Determination of the pressure at which ZrTiW3C5 (R3m) attains a target volume per atom

We searched for the pressure that brought the volume per atom of ZrTiW3C5 (R3m) to 10.52 Å³, within 0.02 Å³, using PBEsol calculations performed with Quantum ESPRESSO. The grid of settings comprised 0, 3, 6 and 12 GPa only.

Starting at 0 GPa, we obtained 10.61 Å³. The value obtained so far was too high. Since pressure lowers the volume per atom, the next run used 6 GPa, which gave 10.43 Å³. According to a linear estimate based on the last two runs, the target lay at about 3.0 GPa. The next run was therefore made at 3 GPa, giving 10.52 Å³. The value was within the tolerance, and the search was complete after three runs.